## Tuning the minimum direct gap of WO3 (ReO3 type) by shear strain between [001] and [110]

For WO3 (ReO3 type), the shear strain between [001] and [110] is sought at which the minimum direct gap equals 3.144 eV to within 0.008 eV. The runs use HISS+SOC in the unnamed code. Calculations can be done at 0, +2.25, +4.5 and +6.75 % and at no other setting.

At 0 %, the first run gives 3.239 eV. A value that is too high at the outermost setting leaves a single direction open. The search therefore continues with +2.25 % and obtains 3.204 eV.

A straight line through the last two runs reaches the target at about +6.1 %. The nearest setting available is +6.75 %, which gives 3.070 eV. By a linear estimate from the last two runs, the target lies at about +4.3 %. The next run is at +4.5 %, the nearest available setting, and gives 3.146 eV. This agrees with 3.144 eV to within the tolerance, and the search is complete.

Every run described above is included in the table below, which keeps the order in which the runs were made.

```
strain (%)  minimum direct gap (eV)
0                             3.239
2.25                          3.204
6.75                          3.070
4.5                           3.146
```